Finding the pressure at which NaCl (rock salt) has a given longitudinal speed of sound

We want the longitudinal speed of sound of NaCl (rock salt) to be 5.60 km/s, within 0.05 km/s. The question is which pressure gives this. Calculations with PBEsol in VASP answer it. The allowed settings are 0, 2, 4 and 6 GPa. We cannot run a calculation at any other setting.

At 0 GPa, the first calculation gives 4.63 km/s. Since the first run sits at the end of the range and gives a value that is too low, only one direction is open. We try 2 GPa. This gives 5.05 km/s. The last two runs define a straight line. On it, the target lies at roughly 4.6 GPa. The closest setting we can use is 4 GPa, which gives 5.36 km/s. A linear estimate from the last two runs gives about 5.5 GPa. The nearest available setting is 6 GPa. There we get 5.62 km/s. This value is close enough to the target of 5.60 km/s. The search stops here.